**Finding the pressure that gives AlCu (CsCl type) a target lattice parameter a**

This workflow looks for the pressure that brings the lattice parameter a of AlCu (CsCl type) to 2.930 Å, with a tolerance of 0.003 Å. The calculations use r2SCAN in VASP. Calculations are possible at 0, 2, 4, 6 and 8 GPa. Settings in between these values are not covered.

The starting point is 0 GPa, and the result there is 2.955 Å. The current result is too high. Since pressure usually shortens the lattice parameters, the next setting is chosen on the side that corrects this, which is 2 GPa. It gives 2.941 Å. The last two results define a straight line that reaches the target at about 3.6 GPa. Since the closest setting available is 4 GPa, the next run uses it and gives 2.928 Å. This result is within the tolerance, so the search ends here.